Matching a set bulk modulus among crystals that contain silver

Using PET-MAD-S 1.6 in UPET, candidates from 12 crystals that contain silver are calculated one after another until one has a bulk modulus of 43 GPa, within 2 GPa.

Known formation energy of the candidates, from earlier calculations, is listed below.

```
candidate   structure  formation energy (eV/atom)
CuAg2Sn          Pmmn                      0.0848
KSc2AgS4         P2/m                     -1.7109
Li4AgBr5         R-3m                     -1.5803
AgAuSn            R3m                      0.0868
InCuAg5Sn          Pm                      0.0254
AgAuPd2Sn        P3m1                     -0.1732
InAgAuSn         P3m1                     -0.0857
LiAg3Pd2H4       Amm2                     -0.0526
Cu2AgSn       Heusler                      0.0855
CuAgSn           R-3m                      0.1088
TiAg4Se2S2       Fmm2                     -0.5304
KAgSnF6         F-43m                     -2.4919
```

Guide for crystals that contain silver, from earlier results: a higher formation energy mostly comes with a higher bulk modulus.

First: AgAuPd2Sn, with a bulk modulus of 108 GPa.

The result exceeds the target, so the search moves to a lower formation energy: KAgSnF6 (-2.4919 eV/atom) yields 44 GPa.

With this result the search is complete: this crystal meets 43 GPa.